**Selecting films with (11-20) faces that contain bromine by their band gap**

The aim was to find which of 10 films with (11-20) faces that contain bromine has a band gap of 2.90 eV, within 0.10 eV. Candidates were calculated one after another using PBE in GPAW 26.7.0.

The mean nearest-neighbour distance of each candidate is known from earlier calculations and is listed below.

```
candidate,crystal structure,film,mean nearest-neighbour distance (Å)
Sr4BrN2F(11-20),–,"8 Å, Br at the surface",2.500
CuAgBr2(11-20),R3m,6.3 Å,2.465
K2BrCl(11-20),R-3m,6.9 Å,3.179
CsGeBr3(11-20),R3m,4.0 Å,2.763
Na2BrCl(11-20),R-3m,10.4 Å,2.812
K3BrCl2(11-20),P-6m2,4.5 Å,3.002
CsKBr2(11-20),R-3m,9.9 Å,3.328
CrCuAsBr(11-20),R3m,5.6 Å,2.350
NaAgBrCl(11-20),R3m,8.3 Å,2.676
Ti2PBr(11-20),P-6m2,6.7 Å,2.468
```

The search is guided by a trend seen in earlier results for films with (11-20) faces that contain bromine. In these, a larger mean nearest-neighbour distance is mostly accompanied by a larger band gap.

1. Ti2PBr(11-20) was calculated first and gave a band gap of 0.00 eV.
2. To raise the result, the next candidate needed a larger mean nearest-neighbour distance. K2BrCl(11-20), with 3.179 Å, gave 3.77 eV.
3. A straight line through the last two results puts the target at a mean nearest-neighbour distance of about 3.015 Å. Of the remaining candidates, K3BrCl2(11-20) comes nearest, at 3.002 Å, and it gave 4.58 eV.
4. For K3BrCl2(11-20), the result went in the wrong direction. The mean nearest-neighbour distance alone therefore does not settle the outcome. With the result above the target, we turned to CsGeBr3(11-20), whose mean nearest-neighbour distance of 2.763 Å is smaller. It yielded 2.94 eV.

It is therefore the crystal that was looked for. The search required four runs.